### A search of crystals of space group Fm-3m that contain oxygen for a prescribed density

The question considered here is which of 10 crystals of space group Fm-3m that contain oxygen has a density of 5.227 g/cm³, within 0.050 g/cm³. The density is calculated for one candidate at a time with WC in SIESTA.

The candidates, together with their known mean atomic mass, are as follows:

```
candidate  mean atomic mass (u)
Sr2TiPbO6                 52.63
KLaTi2O6                  36.97
Ba2TiSnO6                 53.72
BaSrTi2O6                 41.67
BaSrHf2O6                 67.79
Sr2ZrTiO6                 41.03
BaCaZr2O6                 45.59
Sr2ZrHfO6                 54.09
Sr2ZrPbO6                 56.97
BaSrZr2O6                 50.34
```

Among crystals of space group Fm-3m that contain oxygen, a higher mean atomic mass has generally gone together with a higher density in earlier results, and the search makes use of this.

The search begins with BaSrZr2O6. Its density is calculated to be 5.792 g/cm³.

As the result exceeds the target, the next candidate should have a lower mean atomic mass. BaCaZr2O6, with 45.59 u, gives 5.293 g/cm³.

On a linear estimate from the two most recent results, the target corresponds to a mean atomic mass near 44.96 u. The closest remaining candidate is BaSrTi2O6, at 41.67 u. Its result is 5.639 g/cm³.

This runs counter to the guiding tendency: BaSrTi2O6 is further from the target than before. The mean atomic mass accounts for the result only in part, and the search continues. Since the value is too high, KLaTi2O6 is calculated next, its mean atomic mass (36.97 u) being lower. The result is 5.229 g/cm³.

This crystal therefore meets the requirement, and the search ends.